This section determines the biaxial strain in its plane at which the maximum atomic spin moment of VSn2Se6 (single layer) reaches 0.838 μB, within 0.004 μB. The question is answered by calculations with LDA in SIESTA. The crystal structures used in these calculations had previously been relaxed with PBE. Results can be obtained at 0, +0.75, +1.5 and +3 %, and at no other settings.

At 0 %, the first run produces a value of 0.921 μB. A result above the target at the outermost setting leaves only one direction open for the search. The calculation proceeds to +0.75 %, which gives 0.892 μB. According to a linear estimate from the last two runs, the target lies at about +2.15 %. The calculation is carried out at +1.5 %, the nearest available setting, and produces 0.869 μB. A linear estimate based on the last two results places the target near +2.51 %. The run is therefore made at +3 %, the closest available setting, and yields 0.836 μB. The result is therefore close enough to the target of 0.838 μB, and the search ends after four runs.